Search over share of Cu replaced by Pd for a target volume per atom in Zr3Cu4Si2 (P-62m)

The aim here is to find the share of Cu replaced by Pd at which Zr3Cu4Si2 (P-62m) has a volume per atom of 15.844 Å³, within 0.070 Å³. The volume per atom was calculated with SevenNet-l3i5 in SevenNet 0.13.0. The setting can take only the values 0, 25, 50 and 75 %, and no other values were available for the calculations.

The search begins at 25 %, with a result of 15.990 Å³.

The result is too high, but with only one point the direction of change is unknown. A second run at 50 % gives 16.385 Å³.

The last step took the value further from the target. Going the other way, to 0 %, gives 15.642 Å³.

Settings 0 % and 25 % are adjacent, and their results enclose the target of 15.844 Å³. Neither is close enough, however. The best available choice is 25 %, which gives 15.990 Å³. Drawing a straight line between the two results, one would expect the target near 15 %.